The question addressed here is at which pressure the lattice parameter a of SiGe5 (I-4m2) comes to 3.9733 Å, allowing a deviation of 0.0030 Å. Calculations with Tersoff, run in LAMMPS 22 Jul 2025, are used to answer it. Because runs are possible only at 0, 1.5, 3 and 4.5 GPa, any setting outside this list lies beyond what the data set can address.

The initial run is made at 4.5 GPa and gives 3.9076 Å. The result up to here was too low. Given that pressure usually shortens the lattice parameters, the appropriate next setting was 3 GPa, and it gave 3.9282 Å. According to a linear estimate based on the last two runs, the target is reached at about -0.3 GPa. The nearest available setting is 0 GPa, where the result is 3.9744 Å. The result falls within the tolerance around the target 3.9733 Å, which ended the search after three runs.